Which of 11 crystals that contain germanium has an estimated Vickers hardness of 7.4 GPa, within 0.4 GPa? We calculate the estimated Vickers hardness one candidate at a time with PET-OMat-S in UPET.

Earlier calculations give the bulk modulus for every candidate, as the following table shows.

```
candidate,structure,bulk modulus (GPa)
GeSn2C,P6_3mc,62
Si13Ge,R3m,85
Si2Ge5C5,Pm,138
Si7Ge3SnC,Cm,78
SiGe8C,Imm2,70
Si3GeSnC,Cm,83
SiGe4Sn3,P-43m,50
Si3Ge4Sn,P-43m,63
Ge2SnN4,R3m,185
Si3Ge7,Imm2,65
Ge3Sn3N8,C2,125
```

Among crystals that contain germanium, a higher bulk modulus mostly goes with a higher estimated Vickers hardness, according to earlier results. This guides which candidate we try.

First comes Ge3Sn3N8, with a result of 10.0 GPa. The result is too high. Next comes Si13Ge, whose bulk modulus is lower at 85 GPa, and it yields 8.9 GPa. Too high, so we pick SiGe8C, with a lower bulk modulus of 70 GPa, and get 7.4 GPa. This crystal matches the target of 7.4 GPa, and the search ends.